Which of these 14 crystals that contain tantalum has a formation energy of -0.6145 eV/atom, within 0.1000 eV/atom? I calculated the formation energy with r2SCAN in VASP 6.6.1, one candidate at a time.

I collected the mean nearest-neighbour distance of the candidates from earlier calculations in this table:

<table>
<tr><th>candidate</th><th>structure</th><th>mean nearest-neighbour distance (Å)</th></tr>
<tr><td>Ti2Ta2NbC5</td><td>Imm2</td><td>2.1939</td></tr>
<tr><td>Ta3V3B8</td><td>Cm</td><td>2.0099</td></tr>
<tr><td>HfTa2NbC4</td><td>R3m</td><td>2.2443</td></tr>
<tr><td>TaVO4</td><td>P-4m2</td><td>1.9895</td></tr>
<tr><td>TaAl</td><td>P3m1</td><td>2.8507</td></tr>
<tr><td>Ba2YTaO6</td><td>P4/mmm</td><td>2.2166</td></tr>
<tr><td>La3YTa2Nb2O16</td><td>C2</td><td>1.9745</td></tr>
<tr><td>TaNbN2</td><td>P-6m2</td><td>2.2272</td></tr>
<tr><td>TiTaSi2</td><td>P2_1/m</td><td>2.4807</td></tr>
<tr><td>Zr4Ta2NiGe2</td><td>Amm2</td><td>2.6953</td></tr>
<tr><td>TaNb3P4</td><td>C2/m</td><td>2.4720</td></tr>
<tr><td>ZrTa2Nb2MoN6</td><td>P-6</td><td>2.0803</td></tr>
<tr><td>Ta2NbGe6</td><td>C222</td><td>2.6606</td></tr>
<tr><td>Sr3Ta2NbO9</td><td>P-3m1</td><td>2.1727</td></tr>
</table>

I chose the next candidate using a trend from earlier results for crystals that contain tantalum: where the mean nearest-neighbour distance is larger, the formation energy is mostly higher as well.

1. The search starts at Zr4Ta2NiGe2, whose formation energy is -0.4355 eV/atom.
2. Above the target, so I went to a smaller mean nearest-neighbour distance. Ta2NbGe6 (2.6606 Å) gives -0.2424 eV/atom.
3. Ta2NbGe6 broke the rule of thumb, moving away from the target, so mean nearest-neighbour distance is only a rough guide. The search continued. Since the result is above the target, I picked TaNb3P4, with a smaller mean nearest-neighbour distance of 2.4720 Å. Its result is -0.6640 eV/atom.

This crystal fits the target within the tolerance, and I stopped the search after three runs.